## Looking for the right minimum direct gap among crystals of three elements

In this exercise, we search 11 crystals of three elements for one with a minimum direct gap of 2.0 eV, to within 0.2 eV. Each candidate is calculated separately with HSE06@PBE in GPAW. Before these calculations, all structures were relaxed with LDA. Each candidate comes with a known mean atomic mass, shown in this table.

```
candidate            mean atomic mass (u)
NbBO4 (I4_1/amd)                     28.0
W3MoO12 (I4mm)                       52.5
LuNbO4 (P-4m2)                       55.3
Lu2Si3O9 (P6_3/mcm)                  41.3
GaPO4 (C222_1)                       27.4
ZnCd3S4 (Cm)                         66.4
Zr2SN2 (P6_3/mmc)                    48.5
NbAlO4 (Cmmm)                        30.6
ZrSiO4 (P-4m2)                       30.6
YTaO4 (P-4m2)                        55.6
Cs5SeCl3 (P-62m)                     94.4
```

Among crystals of three elements, earlier results show the minimum direct gap mostly falling as the mean atomic mass rises: a higher mean atomic mass usually means a smaller minimum direct gap. This guides the search.

Starting with LuNbO4, we get a minimum direct gap of 4.6 eV. The value is too high, so we choose ZnCd3S4, which has a higher mean atomic mass of 66.4 u. The calculation gives 2.3 eV. That is too high, so the next candidate should have a higher mean atomic mass: Cs5SeCl3, with 94.4 u. It gives 1.9 eV. That meets the target of 2.0 eV within the tolerance, so this is the crystal we wanted.